We searched 12 crystals of space group P3m1 for one with a maximum lasting d-shell moment of 0.114 μB (within 0.009 μB). Candidates were calculated one after another with PBEsol+DMFT in w2dynamics. The crystal structures had been relaxed with r2SCAN before these calculations. DMFT describes the paramagnet at 600 K.

Values of maximum instantaneous d-shell moment for all candidates were available from earlier calculations:

| candidate | max. instantaneous moment of a d shell (μB) |
|---|---|
| TaNbSi2C4 | 1.62 |
| Ti2VSiC4 | 1.69 |
| In3NiAg | 0.94 |
| TiSi2C3 | 1.46 |
| TiCrSiC3 | 2.22 |
| InNiAuSn | 0.96 |
| NbSi3C4 | 1.63 |
| MoSi2C3 | 1.75 |
| NbWSi2C4 | 1.63 |
| Nb2W2CN3 | 1.65 |
| AgAuPdSn2 | 0.68 |
| ZnCuS2 | 0.33 |

Among crystals of space group P3m1, a larger maximum instantaneous d-shell moment had mostly gone with a larger maximum lasting d-shell moment in earlier results, and we chose candidates accordingly.

1. We started with NbWSi2C4, which gave 0.064 μB.
2. This was too low, so a crystal with a larger maximum instantaneous d-shell moment came next: Ti2VSiC4, whose maximum instantaneous d-shell moment is 1.69 μB. It gave 0.240 μB.
3. The value was above the target. We moved to a smaller maximum instantaneous d-shell moment and took Nb2W2CN3 (1.65 μB), which gave 0.082 μB.

No crystal was found. The rule used for the search, together with the results up to that point, placed the required maximum instantaneous d-shell moment between 1.65 μB and 1.69 μB. None of the remaining candidates had a value there. Of the crystals computed, Nb2W2CN3 came closest, with 0.082 μB.